We search 17 sheets that contain bromine for an ionisation energy of 7.050 eV, within 0.090 eV, and calculate the ionisation energy for one candidate at a time with HSE06@PBE in GPAW 26.7.0. The crystal structures come from an earlier relaxation with PBE+D3(BJ). Earlier calculations supply the band gap for all candidates, and I list them here.

| candidate | form | band gap (eV) |
|---|---|---|
| Mg2Br3Cl | 2 layers | 5.961 |
| ZnSnBr6 | 2 layers | 2.999 |
| MgZnBr4 | 2 layers | 4.667 |
| ZnCdBr4 | single layer | 4.465 |
| MgBr2 | 2 layers | 5.866 |
| InBrO | 2 layers | 3.272 |
| YBr3 | 2 layers | 5.240 |
| LiBiBr4 | single layer | 3.338 |
| SbBr3 | 2 layers | 3.082 |
| BiBr3 | 2 layers | 3.634 |
| In2PBr | single layer | 0.635 |
| AlBr3 | single layer | 5.194 |
| HfBrN | single layer | 3.364 |
| Bi2BrClO2 | 2 layers | 3.336 |
| NbSeSBr2 | single layer | 2.328 |
| GaAgBr4 | 2 layers | 2.414 |
| CaHBr | 2 layers | 5.529 |

Earlier results for sheets that contain bromine show that those with a larger band gap mostly have a higher ionisation energy. I use this to guide the choice.

The first candidate is Mg2Br3Cl, and its ionisation energy is 8.117 eV.

With the result above the target, we turn to a smaller band gap. The candidate BiBr3 has a band gap of 3.634 eV and gives 7.641 eV.

A straight line through the last two results places the target at a band gap of about 0.745 eV. Of the remaining candidates, In2PBr comes closest (0.635 eV), and it gives 5.785 eV.

Drawing a straight line through the last two points, we find the target at a band gap of roughly 2.679 eV. We choose GaAgBr4, whose band gap of 2.414 eV lies closest, and obtain 6.989 eV.

This matches 7.050 eV within the tolerance, so the search ends here after four runs.